Searching crystals of space group I4/mmm for a target c-axis phonon-limited resistivity at 300 K

Which of 10 crystals of space group I4/mmm has a c-axis phonon-limited resistivity at 300 K of 6.25 μΩ cm, within 1.00 μΩ cm? I calculate the c-axis phonon-limited resistivity at 300 K with PBEsol in the unnamed plane-wave code, one candidate at a time. For each candidate, the Drude plasma energy is available from earlier calculations:

| candidate | Drude plasma energy (eV) |
|---|---|
| CuPd2 | 6.2 |
| LuRu2Si2 | 4.7 |
| Zr3In | 3.9 |
| Zr2HfCN2 | 6.8 |
| InAg3 | 8.6 |
| W3Mo2 | 7.8 |
| HfCu2Si2 | 3.4 |
| SrRh2P2 | 4.4 |
| TiNbAl2 | 4.7 |
| Hf2Pd | 4.7 |

Among crystals of space group I4/mmm, those with a higher Drude plasma energy have mostly shown a lower c-axis phonon-limited resistivity at 300 K in earlier results. I relied on this when selecting candidates.

The first candidate is HfCu2Si2, with a c-axis phonon-limited resistivity at 300 K of 31.51 μΩ cm.

That is too high, so I take a crystal with a higher Drude plasma energy next: TiNbAl2, with 4.7 eV. It gives 23.99 μΩ cm.

Drawing a straight line through the last two results, I expect the target at a Drude plasma energy of about 7.8 eV. W3Mo2, with 7.8 eV, is nearest and gives 5.98 μΩ cm.

So this crystal is the one I was looking for, found after three runs.